## Search over strain along [001] under uniaxial stress for a prescribed density in Ba3Ti2SnO9 (Amm2)

Target: a density of 6.185 g/cm³ (tolerance 0.007 g/cm³) for Ba3Ti2SnO9 (Amm2), adjusted through the strain along [001] under uniaxial stress. Method: SevenNet-l3i5, SevenNet 0.13.0. Calculations are available only at 0, +0.8, +1.6 and +2.4 %.

Starting at 0 %, the calculation gives 6.237 g/cm³. The value obtained so far is too high, and stretching a crystal usually lowers its density. The search therefore moved to +0.8 %, where the result is 6.202 g/cm³. The last step went in the right direction but not far enough, so the next run was made further on, at +1.6 %. It gives 6.166 g/cm³. The results at the neighbouring settings +0.8 % and +1.6 % enclose the target of 6.185 g/cm³, and both miss it by more than the tolerance. The closest value, 6.202 g/cm³, belongs to +0.8 %. Linear interpolation places the target near +1.18 %.

The runs described above are listed below in the order in which they were performed.

```
strain (%),density (g/cm³)
0,6.237
0.8,6.202
1.6,6.166
```